## Mg2SiGeN4 (P2_1): adjusting the biaxial strain in the (010) plane to set the minimum direct gap

To find the biaxial strain in the (010) plane at which Mg2SiGeN4 (P2_1) has a minimum direct gap of 3.587 eV (within 0.020 eV), I ran PW91 calculations in GPAW 26.7.0. The crystal structures were relaxed with PBEsol beforehand, and these calculations use those geometries. The set of possible settings is fixed: -1, -0.5, 0, +0.5 and +1 %.

A first calculation at 0 % returns 3.683 eV.

The value is above the target. With a single point the direction is unknown, so I tried +0.5 % next, which gives 3.598 eV. That meets the target within the tolerance, and the search ends there.